Question: which pressure brings the lattice parameter a of MoS2 (P6_3/mmc) to 3.1539 Å, within 0.0020 Å? We use rev-vdW-DF2 calculations in VASP 6.6.1 to find out. The available settings are 0, 1.5, 3 and 4.5 GPa. No other values can be used.

The first run is at 0 GPa. It gives 3.1670 Å. With 3 GPa we get 3.1416 Å. We chose this setting because the last value was too high and pressure usually shortens the lattice parameters. From the last two runs, a straight line points to about 1.5 GPa. We use 1.5 GPa, the nearest available setting. The result is 3.1539 Å. We are close enough to 3.1539 Å now, so we stop. In total we made three runs.

Here are all the runs, listed in the order in which they were done.

```
pressure (GPa)   a (Å)
0               3.1670
3               3.1416
1.5             3.1539
```